To find the biaxial strain in the (100) plane that brings the volume per atom of CuO (P4_2/mmc) to 10.96 Å³ within 0.02 Å³, a series of PBEsol calculations was run in GPAW 26.7.0. Calculations are, however, available only at 0, +1.5, +3 and +4.5 %, so the answer must be drawn from these settings alone.

A first calculation at 0 % produces 10.81 Å³.

Because stretching a crystal usually gives it more volume, a value that is too low indicates which side of the range to explore. The next run, at +1.5 %, yields 10.97 Å³.

This falls within the tolerance, and the search concludes after two runs.